### Searching crystals of four elements for a given mean nearest-neighbour distance

Question: which of 12 crystals of four elements has a mean nearest-neighbour distance of 2.51 Å, within 0.03 Å? We calculate the mean nearest-neighbour distance with PBEsol in GPAW, one candidate at a time. Known beforehand, the mean atomic mass of the candidates:

\begin{tabular}{lrr}
\hline
candidate & structure & mean atomic mass (u) \\
\hline
Sr2RuSnO6 & P4/mmm & 49.1 \\
RbLaSn2O6 & I-42m & 55.8 \\
La2MgTiO6 & P2\_1/c & 44.6 \\
BaZrAl2O6 & I-42m & 37.9 \\
MgZnCdSe3 & P3m1 & 73.2 \\
Na2Mg3P2S & P4/mmm & 26.6 \\
HfSi2GeO8 & I-4m2 & 36.3 \\
V3Pd3Pt2Ge2 & P3m1 & 100.8 \\
MgCu2SnTe4 & I-4 & 97.6 \\
CsRbSnF6 & P-3m1 & 50.1 \\
K2AgSbBr6 & Fm-3m & 78.7 \\
Si4GeSnC4 & P3m1 & 35.2 \\
\hline
\end{tabular}

Earlier results on crystals of four elements link the two properties. Where the mean atomic mass is higher, the mean nearest-neighbour distance is mostly larger as well, and this guides which candidate to try.

The first crystal calculated is BaZrAl2O6. Result: 2.02 Å. Too low. So next a crystal with a higher mean atomic mass: K2AgSbBr6, whose mean atomic mass is 78.7 u. It gives 2.97 Å. A straight line through the last two results puts the target at a mean atomic mass of about 58.9 u. Of the candidates left, RbLaSn2O6 comes nearest, at 55.8 u, and gives 2.18 Å. A linear estimate puts the required mean atomic mass at about 65.4 u. Among the remaining crystals MgZnCdSe3, at 73.2 u, is nearest. Its result is 2.51 Å. That matches the target of 2.51 Å, so this crystal is the one, found after four runs.